### A search among crystals that contain sulfur for a prescribed band gap

Objective: one of 13 crystals that contain sulfur with a band gap of 0.37 eV, to within 0.08 eV. Method: HSE06 in VASP 6.6.1, one candidate per run. Input structures were relaxed with PBEsol in a separate step. The following table lists the known mean atomic mass of each candidate.

```
candidate  structure  mean atomic mass (u)
BiSbS3            C2                    85
SnPb6S7          R-3                   113
HgPbS2         P-4m2                   118
ZnCu2GeS4        I-4                    49
Sn2SeS        Pmn2_1                    87
Zn3BeTeS3        R3m                    54
LiGaS2         P-3m1                    35
ZnHgSeS         Pmm2                    94
MoTeS          F-43m                    85
CdPbS2          P3m1                    96
SnPb2TeS2       Imm2                   121
Nb2S5           C2/m                    49
MnS           Cmc2_1                    43
```

Previous results for crystals that contain sulfur establish a tendency for the band gap to be smaller where the mean atomic mass is higher. The search makes use of this. The first candidate, BiSbS3, gives a band gap of 1.38 eV. Since the result is too high, the next candidate has a higher mean atomic mass. HgPbS2, with 118 u, gives 1.20 eV. This is above the target, so the next candidate has a higher mean atomic mass: SnPb2TeS2, with a mean atomic mass of 121 u. It gives 0.35 eV. This crystal is therefore identified as the one sought, and no further candidates are examined.